At which biaxial strain in the (0001) plane does the density of GeTe (R3m) reach 6.399 g/cm³, give or take 0.010 g/cm³? Calculations with PBEsol in GPAW can answer that. The choice is limited to the settings that can actually be calculated, namely -2, -1, 0, +1 and +2 %.

At -1 %, the first calculation comes out at 6.466 g/cm³. The value so far is too high. Since stretching a crystal usually lowers its density, the next setting to try is 0 %, which gives 6.398 g/cm³.

That is within the tolerance, so the search ends here after two runs. Between the runs, an interpolation puts the exact value of 6.399 g/cm³ at about -0.01 %.